## Locating the biaxial strain in the (0001) plane at which PtS2 (CdI2 type) reaches the wanted mean nearest-neighbour distance

This search fixes the biaxial strain in the (0001) plane for which PtS2 (CdI2 type) reaches a mean nearest-neighbour distance of 2.409 Å, give or take 0.002 Å. Calculations: rev-vdW-DF2, CP2K. The only settings we can calculate are -3.6, -2.4, -1.2 and 0 %.

We begin with -3.6 %, which yields 2.388 Å. The current value is too low. Because stretching a crystal usually moves its atoms apart, the search continues with -2.4 % and gets 2.395 Å. A straight line through the last two runs reaches the target at about 0.0 %. The nearest available setting is 0 %, and it gives 2.412 Å. Since the results at -2.4 % and 0 % bracket the target, we try -1.2 %, which lies in between, and get 2.403 Å. Between the neighbouring settings -1.2 % and 0 %, the result passes 2.409 Å, but neither run lands within the tolerance. The closest setting is 0 % with 2.412 Å. A linear estimate places the target at roughly -0.4 %.